# A wanted band gap for ZnCd2Se3 (P3m1): finding the right biaxial strain in the (11-20) plane

At which biaxial strain in the (11-20) plane does the band gap of ZnCd2Se3 (P3m1) come to 0.551 eV, within 0.002 eV? This is found out here by a series of calculations with PBEsol, carried out in Quantum ESPRESSO 7.5. Runs are restricted to a fixed set of settings, namely -1.5, -0.75, 0, +0.75 and +1.5 %.

A value of 0.405 eV is found in the first run, which is made at +1.5 %.
A value that is too low was found at the first setting, which lies at the edge of the available range. All remaining candidates are on one side of it. 0 % is therefore chosen, and the result is 0.541 eV.
The target has not yet been reached, although the last step went the right way. A run further on, at -0.75 %, gives 0.545 eV.
A linear estimate from the last two runs puts the target at about -1.88 %. Since the nearest setting that can be used is -1.5 %, the next run is made there. It gives 0.550 eV.
This is within the tolerance, so the search is complete.